The target is a Young's modulus of 941.8 GPa for BN (zinc blende), with a tolerance of 7.0 GPa. Runs with PBEsol in Quantum ESPRESSO are made at different values of the biaxial strain in the (111) plane until it is met. Runs can be carried out at -2, -1, 0, +1 and +2 %, and at no other setting.

The initial run is made at 0 % and gives 872.0 GPa. The value so far falls short of the target. To find the direction, a second run is made at +1 %, which gives 835.9 GPa. Drawing a straight line through the two latest points places the target near −1.9 %. The run is made at −2 %, the nearest available setting, and gives 943.9 GPa. This meets the target of 941.8 GPa within the tolerance. Three runs were needed in total.